The task is to find the biaxial strain in the (0001) plane at which the band gap of SnSeS (P6_3mc) reaches 0.290 eV, within 0.010 eV. Calculations with LDA in ABINIT answer this. The structures used here come from an earlier relaxation with PBE+D3(BJ). Calculations are available only at -0.8, 0, +0.8 and +1.6 %.

The first run is at 0 %. It gives 0.375 eV. This is above the target. A second point is needed to see the trend. At +1.6 % the value is 0.255 eV.

The straight line through the last two points gives +1.13 %. The nearest possible setting is +0.8 %. There the value is 0.317 eV. The search ends without a match. The results for the adjacent settings +0.8 % and +1.6 % bracket the target of 0.290 eV. Both miss the tolerance. The nearer result is 0.317 eV, from +0.8 %. A straight line between them crosses the target at about +1.15 %.